We determine the share of Ag replaced by K at which the transverse speed of sound of AgCl (rock salt) reaches 1.29 km/s within 0.07 km/s, using PET-OMAD-S calculations in UPET 0.3.1. Calculations are available only at the following settings: 0, 25, 75 and 100 %.

The first setting, 100 %, yields 2.19 km/s.

An extreme setting was tried first. Its result was too high, which leaves only the settings on one side of it. Of these, 75 % is run next and gives 1.99 km/s.

The last step moved toward the target but not far enough. The next run, at 25 %, gives 1.49 km/s.

Taking the last two results as linear gives about 5 % for the target. The nearest available setting is 0 %, with 1.16 km/s.

No available setting reproduces 1.29 km/s within the tolerance. The results for 0 % and 25 %, which are neighbours, lie on either side of it. Of the two, 0 % is closer, at 1.16 km/s. A linear estimate between them gives about 10 %.

The complete run sequence, in order of execution, is given below.

| share replaced (%) | transverse speed of sound (km/s) |
|---|---|
| 100 | 2.19 |
| 75 | 1.99 |
| 25 | 1.49 |
| 0 | 1.16 |